A target electron affinity among sheets that contain copper

This search goes through 10 sheets that contain copper for an electron affinity of 2.859 eV, within 0.100 eV. PBE+D3(BJ) calculations in VASP treat one candidate at a time.

Known values of the mean nearest-neighbour distance, from earlier calculations:

| candidate | form | mean nearest-neighbour distance (Å) |
|---|---|---|
| Cu2WS4 | 2 layers | 2.26 |
| GaCuBr4 | single layer | 2.56 |
| CuAgI2 | single layer | 2.72 |
| CuCl2 | 3 layers | 2.28 |
| CuAuO4F2 | single layer | 1.63 |
| LiHf2CuSe5 | single layer | 2.56 |
| CuTeBr | 2 layers | 2.50 |
| CuI | turned 180°, I over a hollow | 2.59 |
| Cu2WSe2S2 | 2 layers | 2.30 |
| LiCuBr2 | 2 layers | 2.48 |

Earlier results for sheets that contain copper suggest that a larger mean nearest-neighbour distance usually comes with a smaller electron affinity. The search uses this.

Starting with LiCuBr2 gives 3.296 eV.

Too high. Next comes CuI, with a larger mean nearest-neighbour distance of 2.59 Å. Result: 2.808 eV.

This is the crystal that was looked for, so the search ends.